The aim here is to find the strain along [001] under uniaxial stress at which GaIn3Se4 (Cmmm) has a volume per atom of 23.432 Å³, give or take 0.010 Å³, using calculations with PBEsol in the unnamed plane-wave code. Any answer has to come from a short list, since runs are available at -1.5, 0, +1.5 and +3 % and nowhere in between.

The opening run is made at 0 % and returns 23.531 Å³.

So far the value is too high. Since stretching a crystal usually gives it more volume, the next setting to try is −1.5 %, which gives 23.436 Å³. Close enough to the target of 23.432 Å³, that result ends the search.